## Finding a crystal of the required mean nearest-neighbour distance among crystals that contain zirconium

Runs with GFN1-xTB in tblite are made on 11 crystals that contain zirconium, one candidate at a time, to find one with a mean nearest-neighbour distance of 2.403 Å to within 0.030 Å.

Known values of mean atomic mass for all candidates:

| candidate | structure | mean atomic mass (u) |
|---|---|---|
| LiZr4CuS8 | F-43m | 49.4 |
| Zr3HfSe8 | I-42m | 90.3 |
| ZrWSe3S | P3m1 | 90.7 |
| Zr2HfTiS8 | C222 | 55.4 |
| ZrHfSi4N8 | Pm | 35.3 |
| ZrV4N5 | I4/mmm | 36.5 |
| ZrS2 | P4_2/nmc | 51.8 |
| ZrSi2N4 | Imma | 29.1 |
| ZrTi5C2N2 | C2 | 38.3 |
| ZrS2 | fluorite | 51.8 |
| Zr3HfSe8 | P-43m | 90.3 |

Previous results suggest that, for crystals that contain zirconium, the mean nearest-neighbour distance is mostly larger where the mean atomic mass is higher. Candidates are picked with this in mind. The first candidate is Zr3HfSe8 (I-42m), and its mean nearest-neighbour distance comes out as 2.629 Å. Since that is too high, Zr2HfTiS8 is run next for its lower mean atomic mass (55.4 u). It gives 2.459 Å. A straight line through the last two results puts the target at a mean atomic mass of about 43.9 u. Of those left, LiZr4CuS8 (49.4 u) is nearest, and it gives 2.414 Å. That is the one. Three runs in all.